# Finding a crystal with a given density among crystals that contain carbon

We want to find, among 13 crystals that contain carbon, one with a density of 7.14 g/cm³, give or take 0.20 g/cm³. Candidates are calculated one after another with r2SCAN in VASP. We already have the mean atomic mass for all the candidates. It is given in the table below.

<table>
<tr><th>candidate</th><th>mean atomic mass (u)</th></tr>
<tr><td>Si3Pb5C2 (Cm)</td><td>114.43</td></tr>
<tr><td>HfSi2C3 (I-4m2)</td><td>45.12</td></tr>
<tr><td>Si5Ge2C3 (Imm2)</td><td>32.17</td></tr>
<tr><td>Zr2HfMoC2N2 (Pm)</td><td>63.62</td></tr>
<tr><td>Zr5HfC6 (C2/m)</td><td>58.89</td></tr>
<tr><td>GeC (R-3m)</td><td>42.32</td></tr>
<tr><td>Hf3TaC4 (Pm-3m)</td><td>95.56</td></tr>
<tr><td>Hf2SnC (P6_3/mmc)</td><td>121.93</td></tr>
<tr><td>GeSn2C (Pmm2)</td><td>80.52</td></tr>
<tr><td>TiMoCN (P4mm)</td><td>42.46</td></tr>
<tr><td>Nb2CN (R-3m)</td><td>52.96</td></tr>
<tr><td>ZrHf4C5 (Immm)</td><td>86.52</td></tr>
<tr><td>SiPb2C (P-4m2)</td><td>113.62</td></tr>
</table>

Previous results for crystals that contain carbon point to a trend: a higher mean atomic mass mostly comes with a higher density. The search follows this trend.

Starting with Zr5HfC6, the result is 7.54 g/cm³. Too high, then, so we look for a lower mean atomic mass and pick Nb2CN (52.96 u). The result is 7.94 g/cm³. The result for Nb2CN has moved away from the target, against the rule of thumb, so the mean atomic mass is clearly not all that counts. The search continues. Since the value is too high, a crystal with a lower mean atomic mass comes next. That is TiMoCN, at 42.46 u, and it yields 7.02 g/cm³. The result meets the target of 7.14 g/cm³, so this is the crystal we wanted.